V (bcc): matching a target density by adjusting the pressure

The question here is at which pressure the density of V (bcc) reaches 6.75 g/cm³, within 0.02 g/cm³. We answer it with LDA calculations in SIESTA 5.4.2. Runs can be done at 0, 3, 6 and 12 GPa, but not at any setting in between or beyond.

The first run, at 0 GPa, gives 6.68 g/cm³. Physics helps here: pressure raises the density. As the current value is too low, we move to 3 GPa. The result is 6.79 g/cm³. Between 0 GPa and 3 GPa, two neighbouring settings, the result crosses the target of 6.75 g/cm³, yet neither result is close enough to count. The best we can offer is 3 GPa, which gives 6.79 g/cm³. Linear interpolation places the target near 1.9 GPa.